The aim was to find which of 10 crystals that contain lead had a formation energy of -0.5075 eV/atom, within 0.1000 eV/atom. The formation energy was calculated with WC in SIESTA for one candidate at a time.

Previously calculated values of the volume per atom for the candidates were as follows.

```
candidate,structure,volume per atom (Å³)
ZrSnPb2O6,Pmm2,14.290
TaRuGePbO6,F-43m,12.389
BaSn2PbO6,P4/mmm,14.093
Au2SnPbO4,P-3m1,17.080
Zr2SnPb3O9,Pm,14.387
BaZr2PbO6,P4/mmm,14.451
BaHf2PbO6,P4/mmm,14.128
PdPb2,I4/mcm,23.519
MgPbS2,R3m,28.470
BaTi2PbO6,P4/mmm,12.337
```

In earlier results for crystals that contain lead, crystals whose volume per atom was larger mostly also had a higher formation energy. Candidates were chosen with this in mind.

ZrSnPb2O6 was calculated first, and its formation energy was found to be -2.0316 eV/atom. Being too low, the result led to the choice of PdPb2, a crystal with a larger volume per atom of 23.519 Å³, which yielded -0.2075 eV/atom. As the value exceeded the target, the next candidate was Au2SnPbO4, whose volume per atom was smaller at 17.080 Å³. The result was -0.6550 eV/atom. The search ended without a match. The results so far, together with the rule that guided the search, placed the volume per atom of the wanted crystal between 17.080 Å³ and 23.519 Å³, but none of the untried candidates had a volume per atom in that range. The closest result was that of Au2SnPbO4, at -0.6550 eV/atom.